Strain along [110] under uniaxial stress and the volume per atom of Rb2SnCl6 (Fm-3m)

Target: a volume per atom of 28.22 Å³ (within 0.04 Å³) for Rb2SnCl6 (Fm-3m). The strain along [110] under uniaxial stress is varied and each setting is calculated with PBEsol in the unnamed plane-wave code. The answer is limited to the computed settings, which are -3, -1.5, 0, +1.5 and +3 %.

A first calculation at +1.5 % yields 28.85 Å³.

The last result is too high. As stretching a crystal usually gives it more volume, the next candidate is -1.5 %, whose run gives 28.44 Å³.

A linear estimate through the last two points gives about -3.1 %, so the next run is at -3 %. It yields 28.23 Å³.

This satisfies the tolerance. No more settings are tried.